# Searching crystals that contain selenium for a target density

The aim is to find, among 8 crystals that contain selenium, one with a density of 5.547 g/cm³, within a tolerance of 0.100 g/cm³. The calculations use PBE in VASP and are done one candidate at a time. Before the search, we already know the mean atomic mass of each candidate, as listed below.

\begin{tabular}{lrr}
\hline
candidate & structure & mean atomic mass (u) \\
\hline
ZrNbSe3 & P-6m2 & 84.21 \\
Zn3BeSe4 & Pmm2 & 65.13 \\
Pt2SeS & P6/mmm & 125.30 \\
ZrPdSe4 & P6/mmm & 85.59 \\
CaSe & P6\_3/mmc & 59.52 \\
As2Se & P4/mmm & 76.27 \\
ZrNbSe3 & P6/mmm & 84.21 \\
KPd2Se2I & I-4m2 & 89.46 \\
\hline
\end{tabular}

For crystals that contain selenium, earlier results suggest that a higher mean atomic mass usually comes with a higher density, and the search follows this.

Starting with Pt2SeS, we obtain 9.198 g/cm³. The value is too high, which points to a lower mean atomic mass. The next choice, ZrPdSe4 at 85.59 u, yields 7.053 g/cm³. The result lies above the target, so the search moves to a lower mean atomic mass. As2Se, at 76.27 u, gives 4.936 g/cm³. Too low. Moving to a higher mean atomic mass, the search takes ZrNbSe3 (P-6m2), at 84.21 u, which returns 5.525 g/cm³. That matches the target of 5.547 g/cm³, so this crystal is the one sought.